For AlInS3 (R3c), the question is which biaxial strain in the (0001) plane gives a mean nearest-neighbour distance of 2.437 Å within 0.003 Å. It is answered with PBEsol calculations, run in GPAW. Calculations can be run only at the settings -2, -1, 0, +1 and +2 %, so the answer has to be taken from among these values.

At -2 %, the first run yields 2.398 Å.

It is known that stretching a crystal usually moves its atoms apart. As the value obtained so far is too low, the search moves to 0 %, and the result there is 2.421 Å.

A straight line through the last two runs reaches the target at about +1.4 %. The nearest available setting is +1 %, which gives 2.435 Å.

The target, 2.437 Å, is reached within the tolerance, so the search ends.